Screening crystals of space group P2 by density

The question is which of 11 crystals of space group P2 has a density of 3.6 g/cm³, within 0.2 g/cm³. We calculate the density one candidate at a time, with SevenNet-0 in SevenNet. We already know the mean atomic mass of all candidates, as follows.

\begin{tabular}{lr}
\hline
candidate & mean atomic mass (u) \\
\hline
GaCuW2O8 & 52 \\
Si2GeSn3O12 & 38 \\
MgHgW2O8 & 60 \\
AlCuW2O8 & 49 \\
SiGe2Sn3O12 & 40 \\
HfSn3O8 & 55 \\
ZrSiPbO6 & 47 \\
LuScNb2O8 & 44 \\
ScCuW2O8 & 50 \\
HfTiTa2Si8 & 68 \\
InCuW2O8 & 56 \\
\hline
\end{tabular}

Among crystals of space group P2, a higher mean atomic mass has mostly gone with a higher density in earlier results. We use this to decide which candidate to try.

We start with SiGe2Sn3O12, which gives 3.9 g/cm³. Too high. The next candidate, Si2GeSn3O12, has a lower mean atomic mass of 38 u and gives 3.7 g/cm³. This is the crystal we were looking for, and the search ends here.